Aim: find the biaxial strain in the (100) plane at which RuSn2 (I4/mcm) has an in-plane stress of 1.84 GPa, within 0.40 GPa. The runs use PBEsol in the unnamed code. We can run at -1.6, -0.8, +0.8 and +1.6 % and at no other settings.

A first calculation at −1.6 % comes out at −4.30 GPa. Because more stretching needs more tensile stress, and the current value is too low, −0.8 % is the setting to try next. It gives −2.07 GPa. A straight line through the last two runs reaches the target at about +0.60 %. The nearest setting available is +0.8 %, which gives 1.91 GPa. That is near enough to 1.84 GPa. Search finished after three runs.